A crystal with an elastic constant C13 of 23 GPa, within 4 GPa, was searched for among 15 crystals of space group P3m1. To this end, the elastic constant C13 was computed with UPET, using PET-MAD-S 1.6, for one candidate at a time. For each candidate, the mean nearest-neighbour distance obtained in earlier calculations is summarized in the table below.

```
candidate     mean nearest-neighbour distance (Å)
Ga3SbPN                                     2.208
AlInAs2                                     2.502
Pb2SbBr                                     3.126
Cd5Hg3SeS7                                  2.559
Si5Pb3                                      2.490
Cd2SeS                                      2.574
CdHg2S3                                     2.557
Cd2HgTe2Se                                  2.749
NbSiGe2Sn2C2                                2.157
InBSb2                                      2.428
Ta3NbC2                                     2.192
Zn6TeSe2S3                                  2.390
Ta2Nb3VN6                                   2.194
Zn3CdTe4                                    2.666
Y5GaN6                                      2.247
```

Among crystals of space group P3m1, a larger mean nearest-neighbour distance has been found in earlier results to go mostly with a lower elastic constant C13, and the selection was guided accordingly.

1. The search was started with Ga3SbPN, giving 49 GPa.
2. This result is too high, so a crystal with a larger mean nearest-neighbour distance was chosen next: Zn6TeSe2S3, whose mean nearest-neighbour distance is 2.390 Å. It gave 37 GPa.
3. According to a linear estimate, the target corresponded to a mean nearest-neighbour distance of about 2.602 Å. The next candidate was Cd2SeS (2.574 Å), which gave 39 GPa.
4. With Cd2SeS, the result departed from the target despite the rule of thumb, so the mean nearest-neighbour distance is evidently not decisive on its own. The search was then continued. As the value was too high, Zn3CdTe4 was taken next because of its larger mean nearest-neighbour distance of 2.666 Å. A value of 25 GPa was obtained.

This crystal is therefore the one that was sought, and the search was ended.